The aim is to find the share of Fe replaced by Co at which FeMoB (P-62m) has a volume per atom of 10.136 Å³, within 0.007 Å³. The volume per atom is calculated with PBEsol in GPAW. The available settings are limited to 0, 33.3, 66.7 and 100 %.

The search begins at 66.7 %, with a result of 10.091 Å³.

This falls short of the target. A second run at 0 % is needed to find the direction, and it gives 10.172 Å³.

From a linear estimate through the last two points, the target lies at about 30 %. The run at the nearest available setting, 33.3 %, gives 10.133 Å³.

The result lies within the tolerance, so the search stops here.